The question was at which biaxial strain in the (010) plane the density of AlGa2P3 (Cm) would come to 3.58 g/cm³, with a tolerance of 0.01 g/cm³. Calculations with r2SCAN in VASP 6.6.1 were used to answer it. The available settings were -1, 0, +1 and +2 %, and no runs were made at other values.

At 0 %, the first calculation gave 3.53 g/cm³. So far the value had been too low. It is established that stretching a crystal usually lowers its density, so -1 % was chosen for the next run, and it gave 3.58 g/cm³. This was within the tolerance, and the search ended there.